## Finding the biaxial strain in the (001) plane at which ZnNiCu2 (P4/mmm) reaches a target density

Calculations with CHGNet 0.3.0 in the chgnet package are used to find the biaxial strain in the (001) plane that brings the density of ZnNiCu2 (P4/mmm) to 8.667 g/cm³, within 0.006 g/cm³. Calculations can be done at -1.6, -0.8, 0, +0.8 and +1.6 % and at no other setting.

The first run, at -0.8 %, gives 8.757 g/cm³. It is known that stretching a crystal usually lowers its density. With the current value too high, the search continues at +0.8 %, which yields 8.681 g/cm³. The last change went the right way without reaching the target. Continuing to +1.6 % gives 8.665 g/cm³. This is within the tolerance, and the search ends. An interpolation between runs puts the exact value of 8.667 g/cm³ at about +1.500 %.